**Value of biaxial strain in the (0001) plane giving a required mean nearest-neighbour distance for ZnCdSeS (P3m1)**

Runs with PBE+D3(BJ) in GPAW 26.7.0 determine at which biaxial strain in the (0001) plane the mean nearest-neighbour distance of ZnCdSeS (P3m1) comes to 2.422 Å, within 0.002 Å. The available settings are limited to -2.4, -1.2, 0, +1.2 and +2.4 %.

The first run, at 0 %, gives 2.411 Å.

So far the result is too low, and because stretching a crystal usually moves its atoms apart, the search moves to +1.2 %: 2.421 Å. The result is within the tolerance, and the search stops.